# Crystals of space group R-3: selection by longitudinal speed of sound

This section searches 12 crystals of space group R-3 for a crystal with a longitudinal speed of sound of 4.42 km/s, allowing a deviation of 0.09 km/s. Calculations with MACE-MPA-0 in MACE are carried out for one candidate after another.

The table lists each candidate together with its mean atomic mass, which is already known.

```json
[
  {"candidate": "Na2MgSi2O6", "mean atomic mass (u)": 20.2},
  {"candidate": "La2FeBiO6", "mean atomic mass (u)": 63.9},
  {"candidate": "LaCu3S3", "mean atomic mass (u)": 60.8},
  {"candidate": "Y2TeO6", "mean atomic mass (u)": 44.6},
  {"candidate": "Na2NbSbO6", "mean atomic mass (u)": 35.7},
  {"candidate": "Hg2GePbO6", "mean atomic mass (u)": 77.7},
  {"candidate": "Mn5CuSe6", "mean atomic mass (u)": 67.7},
  {"candidate": "LaYAl2O6", "mean atomic mass (u)": 37.8},
  {"candidate": "VPbB2O6", "mean atomic mass (u)": 37.6},
  {"candidate": "RbSn2As3O12", "mean atomic mass (u)": 41.1},
  {"candidate": "NaNbO3", "mean atomic mass (u)": 32.8},
  {"candidate": "Zr8O13", "mean atomic mass (u)": 44.7}
]
```

Among crystals of space group R-3, a higher mean atomic mass has mostly gone with a lower longitudinal speed of sound in earlier results, and the search makes use of this. The calculation for VPbB2O6, the first candidate, gives 5.28 km/s. This is too high, so the next candidate should have a higher mean atomic mass: Zr8O13, with 44.7 u. It gives 6.08 km/s. With Zr8O13, the result moves away from the target rather than toward it. The mean atomic mass is evidently not all that counts, and further candidates are needed. Since the result is above the target, a crystal with a higher mean atomic mass is chosen next. This is La2FeBiO6, whose mean atomic mass is 63.9 u, and its result is 4.41 km/s. For La2FeBiO6, the result of 4.41 km/s agrees with 4.42 km/s within the tolerance, completing the search after three runs.